Which biaxial strain in the (0001) plane gives La2Au2SnAs (P-6m2) a density of states near the Fermi level of 0.920 states/eV per atom, within 0.010 states/eV per atom? Runs with PBEsol in SIESTA are carried out until this is settled. Structural relaxation was carried out beforehand, with PBE. Runs are available at -3, -2, -1 and 0 % and at no other settings.

Starting at 0 %, the value comes out as 0.749 states/eV per atom. An extreme setting was tried first. Its result falls short of the target, which leaves settings on one side only. Next: -1 %, with 0.852 states/eV per atom. A straight line through the last two runs reaches the target at about -1.7 %. The nearest available setting is -2 %, which gives 0.922 states/eV per atom. The result falls within the tolerance, and the search stops after three runs.